Finding the biaxial strain in the (001) plane that gives HfTi2GeO8 (Pmm2) the wanted minimum direct gap

For HfTi2GeO8 (Pmm2), we look for the biaxial strain in the (001) plane at which the minimum direct gap comes to 2.5 eV, allowing 0.1 eV either way. We use rVV10 in the unnamed plane-wave code for each calculation. Only the settings -3, -2, -1 and 0 % can be used for the runs, so we have to pick from this list.

The calculation at 0 % comes first and gives 1.9 eV.
Here is what we know so far: the first run used the end of the range, and its value is too low. The remaining settings all lie on one side of it. Trying −1 % next, we get 2.1 eV.
A straight line through the last two runs reaches the target at about −3.0 %. The nearest setting available is −3 %, and it gives 2.5 eV.
Good, that lies within the tolerance of the target value. The search ends here.